The question is at which pressure the lattice parameter a of InSe (P6_3/mmc) reaches 3.984 Å, to within 0.003 Å. Calculations with VASP at the PBE+D3(BJ) level are used to answer it. Calculations are, however, available only at 0, 0.5, 1, 1.5 and 2 GPa, so the answer must be drawn from these settings alone.

At 0 GPa, the calculation yields 4.033 Å. Because pressure usually shortens the lattice parameters, a value that is too high indicates which side of the range to explore. The next run, at 1 GPa, yields 3.999 Å. On a linear estimate, the target should be met at approximately 1.44 GPa. The closest setting on offer is 1.5 GPa, and there the result is 3.982 Å. The result lies within the tolerance, so no further runs are needed.